# Target minimum optical phonon frequency for Al2InSb3 (P3m1): search over pressure

Calculations with PBEsol in VASP 6.6.1 are used to determine the pressure at which the minimum optical phonon frequency of Al2InSb3 (P3m1) equals 25.35 cm⁻¹, within 0.50 cm⁻¹. Runs can be performed at 0, 1.5, 3 and 4.5 GPa, and at no other setting.

Starting at 0 GPa, the calculation returns 36.04 cm⁻¹.
The first run used the extreme setting at one end of the available range, and its value was already too high. Only settings on one side of it could therefore bring the value down, and the next run used 1.5 GPa, which gave 32.16 cm⁻¹.
A linear estimate based on the last two runs points to about 4.1 GPa, and the nearest available setting, 4.5 GPa, yields 25.63 cm⁻¹.
This lies within the tolerance of the target value, and the search ends here.

Table of all runs, listed in the order in which they were carried out:

```
pressure (GPa)  min. optical phonon at Γ (cm⁻¹)
0                                         36.04
1.5                                       32.16
4.5                                       25.63
```